Among 11 films that contain copper, we looked for one with an electron affinity of 4.704 eV, within 0.070 eV. The electron affinity was calculated with PBEsol in VASP, candidate by candidate.

Earlier work had computed the band gap for all candidates. The values follow.

```
candidate         crystal structure    film  band gap (eV)
BaCuO2(001)                    Cmcm   4.0 Å           0.47
TaCuO3(11-20)                  R-3c   5.2 Å           2.00
MgCuO2(100)                  Pmn2_1   6.6 Å           0.45
GaInCu2O4(10-10)              P-3m1  13.6 Å           0.39
AlIn2Cu3O6(100)                C2/m  21.1 Å           0.18
CaCuSb(11-20)              P6_3/mmc   6.6 Å           0.36
AlInCu2O4(11-20)               R-3m   6.1 Å           0.35
CaCuP(11-20)               P6_3/mmc   8.0 Å           0.77
Cu2S(001)                  P4_32_12   7.8 Å           0.95
GaCuTe2(110)                  I-42d   6.4 Å           0.22
Cu2O(111)                     Pn-3m  12.2 Å           0.49
```

We relied on a trend seen in films that contain copper. Where the band gap was larger, the electron affinity was mostly smaller. The next candidate was picked on that basis.

A first calculation on BaCuO2(001) gave an electron affinity of 3.453 eV.

That was too low. So a crystal with a smaller band gap came next: AlIn2Cu3O6(100), with 0.18 eV. It gave 5.528 eV.

A linear estimate placed the target at a band gap of about 0.30 eV. Among the remaining crystals, AlInCu2O4(11-20) was closest at 0.35 eV. It came out at 4.336 eV.

The result was below the target. We chose GaCuTe2(110), whose band gap was smaller at 0.22 eV. It gave 4.720 eV.

That result lay within the tolerance. This was the crystal looked for, found after four runs.